# Tuning the band gap of WMoS4 (P-6m2) through the biaxial strain in the (0001) plane

Our task concerns WMoS4 (P-6m2). We look for the biaxial strain in the (0001) plane at which its band gap is 0.82 eV, within 0.01 eV. The calculations use PBE+D3(BJ) and run in VASP. Keep in mind that only a few settings are available. They are -3, -1.5, 0, +1.5 and +3 %.

At -1.5 %, the first calculation yields 0.85 eV. The target is lower than this. With only one run, the direction is unknown. So we also calculate at -3 %, which yields 0.89 eV. Let us use a straight line through the last two results. It suggests about -0.4 %. The closest setting we can run is 0 %. The result there is 0.82 eV. That is what we wanted. The target of 0.82 eV is reached within the tolerance, and the search ends after three runs.